# The biaxial strain in the (010) plane at which Mg5ZnO6 (C2/m) reaches the wanted band gap

In this part we want to find the biaxial strain in the (010) plane at which the band gap of Mg5ZnO6 (C2/m) reaches 3.40 eV, within 0.02 eV. To answer this we ran calculations with PBE in VASP 6.6.1. The runs were limited to -1.5, -0.75, 0, +0.75 and +1.5 %, so no other settings were available to us.

At 0 %, the result is 3.48 eV.

This is higher than we want, and we need a second point to see which way to go. At -1.5 % we get 3.61 eV.

Following a straight line through the two latest points, the target should be at roughly +0.92 %. At +0.75 %, the closest setting available, we get 3.39 eV.

That lies within the tolerance of the target, so no more runs are needed.